## Searching films that contain aluminium for a target minimum direct gap

The question is which of 12 films that contain aluminium has a minimum direct gap of 2.7 eV. A tolerance of 0.1 eV is allowed. Each candidate is calculated one at a time with PBE in Quantum ESPRESSO.

The table gives the mean nearest-neighbour distance for each candidate. These values come from earlier calculations.

| candidate | crystal structure | film | mean nearest-neighbour distance (Å) |
|---|---|---|---|
| Al2In2SbP3(11-20) | – | 8 Å, Sb at the surface | 2.433 |
| Sc2AlN3(010) | Immm | 4.5 Å | 2.092 |
| Al5As2P3(100) | Imm2 | 4.0 Å | 2.331 |
| AlIn4P5(100) | I-4 | 9.3 Å | 2.497 |
| LiAlO2(11-20) | R-3m | 7.1 Å | 1.880 |
| Sc4AlInN6(010) | Cmmm | 13.4 Å | 2.146 |
| AlN(11-20) | wurtzite | 7.8 Å | 1.850 |
| AlSb(110) | zinc blende | 4.4 Å | 2.636 |
| ScAlN2(11-20) | P3m1 | 10.0 Å | 1.916 |
| Al2InN3(11-20) | P3m1 | 6.5 Å | 1.884 |
| HfAl2PbO6(11-20) | P-3m1 | 3.5 Å | 1.906 |
| CaAl2SiPb(11-20) | P3m1 | 4.3 Å | 2.659 |

We limit the rule to films that contain aluminium. For these, earlier results show that a larger mean nearest-neighbour distance mostly means a smaller minimum direct gap. The next candidate is chosen accordingly.

The first calculation is for Al5As2P3(100). It yields 2.2 eV.

The value falls short of the target. We pick a smaller mean nearest-neighbour distance. Sc4AlInN6(010) has 2.146 Å and yields 0.4 eV.

The value for Sc4AlInN6(010) moved further from the target. The tendency with mean nearest-neighbour distance does not hold here. The search proceeds. Since the value is too low, the next choice is AlN(11-20), with a smaller mean nearest-neighbour distance of 1.850 Å. The calculation returns 2.7 eV.

That is the crystal we wanted. The search took three runs.